NbS3 (P-1): biaxial strain in the (001) plane needed for a given density

At which biaxial strain in the (001) plane does NbS3 (P-1) have a density of 4.09 g/cm³? Tolerance 0.01 g/cm³. Runs use r2SCAN+D3(BJ) in VASP. Settings are limited to -1.6, -0.8, 0, +0.8 and +1.6 %. Other values cannot be run.

At 0 % the value is 4.13 g/cm³. The result is too high. From physics, stretching a crystal usually lowers its density. So the search goes to +0.8 %. It gives 4.09 g/cm³. That is within the tolerance. We stop here.